The target is a mean nearest-neighbour distance of 1.78 Å for LaB2C2 (P4/mbm), within 0.01 Å. The setting to vary is the biaxial strain in the (001) plane. Each run uses PBE in VASP 6.6.1. We can run the calculation at -1, 0, +1 and +2 %, and at no other setting.

The first run is at +1 %. It gives 1.81 Å. The value so far is too high. We know that stretching a crystal usually moves its atoms apart. The next setting is therefore 0 %. It gives 1.80 Å.

This moved toward the target but did not reach it. The next setting is -1 %, beyond the last. It yields 1.78 Å. That lies within the tolerance. The search took three runs.